### Finding the pressure at which LiF (rock salt) reaches a given band gap

We want to find the pressure that brings the band gap of LiF (rock salt) to 12.3 eV, with a tolerance of 0.1 eV, using HSE06 calculations in VASP. Before these calculations, the structures were relaxed with PBEsol, a different method. Only the settings 0, 3, 6 and 12 GPa are open to calculation, so the search proceeds over this list alone.

Starting at 0 GPa, we find 11.6 eV. The value from the first run, made at an extreme setting, is too low. Because no setting lies further out on that side, the search must turn toward the others, and the next run, with 3 GPa, gives 12.0 eV. The straight line through the two latest runs meets the target at about 5.3 GPa. Taking the nearest available setting, 6 GPa, we find 12.3 eV. That is close enough to 12.3 eV to meet the tolerance, and the search is therefore finished.

To close the exercise, the table below summarizes each run in the sequence in which it was made.

| pressure (GPa) | band gap (eV) |
|---|---|
| 0 | 11.6 |
| 3 | 12.0 |
| 6 | 12.3 |